There are 13 crystals of space group Cmc2_1 to choose from. We want one with a minimum direct gap of 4.8 eV, give or take 0.2 eV. Each candidate is calculated in turn with PBEsol in VASP 6.6.1.

The formation energy of every candidate is already known from earlier calculations. Here they are.

```json
[
  {"candidate": "Sc2ZrO5", "formation energy (eV/atom)": -3.607},
  {"candidate": "Ba2InSbS5", "formation energy (eV/atom)": -1.274},
  {"candidate": "Sc2TiO5", "formation energy (eV/atom)": -3.483},
  {"candidate": "Zn2CdO3", "formation energy (eV/atom)": -1.334},
  {"candidate": "Ge2As2O", "formation energy (eV/atom)": -0.374},
  {"candidate": "Al2O3", "formation energy (eV/atom)": -3.014},
  {"candidate": "Ag5BiS4", "formation energy (eV/atom)": -0.108},
  {"candidate": "Zn3SO2", "formation energy (eV/atom)": -1.227},
  {"candidate": "Cs2S3", "formation energy (eV/atom)": -0.875},
  {"candidate": "AlB2N3", "formation energy (eV/atom)": -1.271},
  {"candidate": "Ag5AsS4", "formation energy (eV/atom)": -0.077},
  {"candidate": "Zn2CdS3", "formation energy (eV/atom)": -0.746},
  {"candidate": "Sc2HfO5", "formation energy (eV/atom)": -3.656}
]
```

Among crystals of space group Cmc2_1, a higher formation energy mostly goes with a smaller minimum direct gap, according to earlier results. The search uses this to pick the next candidate.

The search begins with Sc2TiO5. The calculation gives 3.3 eV.

That falls short. Next is Sc2HfO5, whose formation energy is lower at -3.656 eV/atom. The calculation yields 4.7 eV.

With 4.7 eV, Sc2HfO5 is close enough. The search ends here.